At which pressure does the volume per atom of Ga2CO (P3m1) reach 11.92 Å³, within 0.04 Å³? This is answered with PBEsol calculations in SIESTA. Calculations can be carried out only at the following settings: 0, 2.5, 5, 7.5 and 10 GPa.

The search starts at 0 GPa, which gives 12.54 Å³. Because pressure lowers the volume per atom, a value that is too high indicates which side to search next. The choice is 5 GPa, giving 12.10 Å³.

Drawing a straight line through the last two results points to about 7.0 GPa. At 7.5 GPa, the nearest setting available, the result is 11.92 Å³. The search is complete, since this value is within the tolerance.